The thickness of a film with (110) faces at which the surface energy of MgO (rock salt) comes to 2.95 J/m², within 0.01 J/m², is sought. Calculations were performed with PET-OMAD-S+D3(BJ) in UPET 0.3.1. No settings other than 4.5, 10.5, 16.5 and 22.5 Å were considered in the calculations.

The value obtained in the first run, at 22.5 Å, is 2.87 J/m². A value that was too low was obtained in the first run, which used one of the two extreme settings. The remaining candidates all lay on one side, and 10.5 Å was taken next. The result was 2.90 J/m².

The direction of the last step was correct, but the step was too small. A run at 4.5 Å, further in the same direction, gives 2.96 J/m². This value lies within the tolerance, so the search was concluded after three runs.